Here we search 13 crystals that contain niobium for a formation energy of -1.17 eV/atom, allowing 0.07 eV/atom either way. Every calculation is a PET-OMAD-S run in UPET 0.3.1, made for one candidate before moving on. We begin with the volume per atom of each candidate, known from previous calculations and set out below.

| candidate | structure | volume per atom (Å³) |
|---|---|---|
| Nb3Ga | Cu3Au type | 16.806 |
| NbAs | WC type | 17.115 |
| NbW2CN2 | Amm2 | 10.392 |
| NbSi2SnC2 | P3m1 | 14.664 |
| NbW2Si4Ge2 | C2/m | 14.208 |
| NbRuCN | P-6m2 | 11.803 |
| Ti3NbSi3Ge | Pm | 14.858 |
| NbAg | R-3m | 17.036 |
| Hf2NbCN2 | Imm2 | 11.344 |
| Hf2TiNbN4 | Pmn2_1 | 10.642 |
| Hf2NbC2N | P3m1 | 11.575 |
| NbVCN | R3m | 9.762 |
| NbN | rock salt | 10.498 |

Among crystals that contain niobium, a larger volume per atom has mostly gone with a higher formation energy in earlier results, and this guides which candidate to try.

1. For the first candidate, NbW2Si4Ge2, we obtain a formation energy of -0.36 eV/atom.
2. Since the value is too high, we choose NbN, with a smaller volume per atom of 10.498 Å³, and obtain -1.18 eV/atom.

This is the crystal that meets the target of -1.17 eV/atom, and we stop after two runs.